For ZrHf3Te4Se4 (Cm), we look for the share of Se replaced by S that brings the lattice parameter c to 6.5234 Å, within 0.0050 Å. Each setting is calculated with PBE+D3(BJ), using VASP. Only the following settings can be run: 0, 25, 50, 75 and 100 %.

Run 1 is at 75 %. It gives 6.4939 Å.
The value is below the target. With a single point the direction is not yet known, so we try 25 % next and get 6.5506 Å.
A linear estimate through the two latest runs points to about 49 %. Taking the nearest setting, 50 %, we obtain 6.5253 Å.
The result falls within the tolerance. No further runs are needed.

The following table sets out each of these runs in the order in which it was made.

| share replaced (%) | c (Å) |
|---|---|
| 75 | 6.4939 |
| 25 | 6.5506 |
| 50 | 6.5253 |